## Selecting from crystals of three elements by effective electron mass

Which of 11 crystals of three elements has an effective electron mass of 0.24 mₑ, within 0.03 mₑ? We calculated the effective electron mass with optB88-vdW in SIESTA, one candidate at a time. The crystal structures had been relaxed beforehand with PBE. For each candidate, the band gap is known from earlier calculations, as shown in the following table.

| candidate | structure | band gap (eV) |
|---|---|---|
| Ga4InN5 | R3m | 0.6 |
| ZnSiN2 | R3m | 0.8 |
| Ge3SeS5 | C2 | 1.9 |
| AlInP2 | P3m1 | 1.2 |
| LiScS2 | R3m | 1.9 |
| AlIn5P6 | Pm | 0.8 |
| GaInP2 | P3m1 | 0.6 |
| Al3InO6 | R3 | 3.5 |
| Ge2TeS3 | C2 | 1.5 |
| Nb3Al3N8 | R-3m | 0.8 |
| Sc4InN5 | C2/m | 0.8 |

The choice of candidates followed a trend from earlier results for crystals of three elements. In these, the band gap and the effective electron mass mostly rise together. For GaInP2, the first candidate, the effective electron mass is 0.07 mₑ. The result falls short of the target. ZnSiN2, with its larger band gap of 0.8 eV, gives 0.22 mₑ. This crystal meets the target of 0.24 mₑ, and the search ends.